## Target volume per atom among crystals that contain cobalt

Which of 14 crystals that contain cobalt has a volume per atom of 19.9 Å³, within 0.3 Å³? The volume per atom is calculated with PBE in VASP, one candidate at a time. Each candidate is listed below with its mean atomic mass, which is already known.

| candidate | structure | mean atomic mass (u) |
|---|---|---|
| CoAg2Sn | Pm | 98.35 |
| Co5NiP3 | Amm2 | 49.59 |
| ErCo9Si4 | I4/mcm | 57.86 |
| Co3Ni2Ru | P-3m1 | 65.88 |
| CoOsSi4 | Cmce | 60.25 |
| Cd2Co21B6 | Fm-3m | 52.66 |
| CdCo3N | Pm-3m | 60.64 |
| ScCoNi2 | R-3m | 55.32 |
| CoPtB2 | I-4m2 | 68.91 |
| Co2NiIrSi8 | R3m | 49.45 |
| Lu3ScCo2 | Fd-3m | 114.62 |
| MgCoC | P6_222 | 31.75 |
| Cr2TlCo | Heusler | 91.83 |
| SrCo2As2 | I4/mmm | 71.07 |

Among crystals that contain cobalt, those with a higher mean atomic mass have mostly had a larger volume per atom in earlier results, and the search uses this as a guide.

1. Candidate 1 is ErCo9Si4, and the result is 12.0 Å³.
2. The value lies below the target, so Lu3ScCo2, whose mean atomic mass is higher at 114.62 u, is calculated next. It gives 20.0 Å³.

This crystal therefore meets the criterion, and the search stops after two runs.